The formation energy of crystals of space group C2/m that contain carbon and the search for a target value

Which of 13 crystals of space group C2/m that contain carbon has a formation energy of 0.58 eV/atom, within 0.05 eV/atom? To answer this, we run PET-MAD-S 1.6 calculations in UPET 0.3.1, one candidate at a time. The following table shows the mean nearest-neighbour distance of the candidates, which earlier calculations provide.

| candidate | mean nearest-neighbour distance (Å) |
|---|---|
| Hf2TiNbC4 | 2.237 |
| HfTaC2 | 2.252 |
| Ge3C | 2.017 |
| Ta5VC6 | 2.181 |
| HfTa3C2 | 2.199 |
| Sr2ZrCN4 | 2.110 |
| Ta3WC4 | 2.212 |
| Ta3NbC2 | 2.192 |
| Sr2ZrAs4C | 2.762 |
| ZrHf4C5 | 2.319 |
| ZrHfCN | 2.293 |
| HfTa4C5 | 2.233 |
| TiTa5C6 | 2.207 |

The choice follows a trend from earlier results. In crystals of space group C2/m that contain carbon, the formation energy is mostly lower when the mean nearest-neighbour distance is larger.

For the first candidate, Ta3WC4, we obtain −0.49 eV/atom.

Because the result is too low, we move to a smaller mean nearest-neighbour distance and choose Ge3C (2.017 Å). Its result is 0.58 eV/atom.

This matches 0.58 eV/atom within the tolerance, so the search ends here after two runs.